**A search of films with (001) faces that contain selenium for a target ionisation energy**

Our question is which of 8 films with (001) faces that contain selenium has an ionisation energy equal to 4.155 eV, within a tolerance of 0.070 eV. We answer it by calculating one candidate at a time, with PBEsol in VASP. Earlier calculations have already given the mean nearest-neighbour distance of every candidate. These values are collected in the following table.

| candidate | crystal structure | film | mean nearest-neighbour distance (Å) |
|---|---|---|---|
| Pb3Te2Se(001) | Immm | 20.1 Å | 3.0731 |
| RuSe2(001) | Pa-3 | 8.9 Å | 2.3882 |
| Ti2SeO3(001) | – | 9 Å, Se at the surface | 1.9163 |
| OsSe2(001) | Pa-3 | 5.9 Å | 2.4018 |
| Na3PSeS3(001) | – | 14 Å, Se at the surface | 2.3659 |
| Zr3Se2O4(001) | – | 8 Å, Se at the surface | 2.1717 |
| RbHgSe(001) | – | 7 Å, Rb at the surface | 2.9406 |
| MgSe(001) | rock salt | 16.3 Å | 2.6822 |

To choose among the candidates, we can draw on earlier results for films with (001) faces that contain selenium. In these, crystals with a larger mean nearest-neighbour distance mostly have a lower ionisation energy. To begin with, we calculate Ti2SeO3(001) and find an ionisation energy of 6.657 eV. The result exceeds the target. Following the rule of thumb, we move to a larger mean nearest-neighbour distance and calculate RbHgSe(001), whose mean nearest-neighbour distance is 2.9406 Å. The result is 2.903 eV. The last two results define a straight line, which reaches the target at a mean nearest-neighbour distance of approximately 2.5990 Å. The remaining candidate nearest to this is MgSe(001), with 2.6822 Å, and it gives 5.285 eV. At this point the search has no crystal to propose. With 4.155 eV as the goal, the results so far and the rule we followed indicate a mean nearest-neighbour distance between 2.6822 Å and 2.9406 Å for the wanted crystal. None of the remaining candidates has a value in that range. For reference, the closest result was that of MgSe(001), at 5.285 eV.